At what strain along [100] under uniaxial stress does the volume per atom of Si2GeO6 (C222) reach 14.93 Å³, within 0.01 Å³? Calculations with rigid-ion Morse in LAMMPS 22 Jul 2025 answer this. The choice of setting is limited to -0.8, 0, +0.8 and +1.6 %.

The first calculation is done at 0 %. It gives 14.89 Å³.

The value so far is too low. It is known that stretching a crystal usually gives it more volume. The next setting is therefore +1.6 %. It gives 14.97 Å³.

The last two points, joined by a straight line, meet the target at about +0.80 %. The closest setting on offer is +0.8 %. There the value is 14.93 Å³.

The result meets the target within the tolerance. No further runs are needed.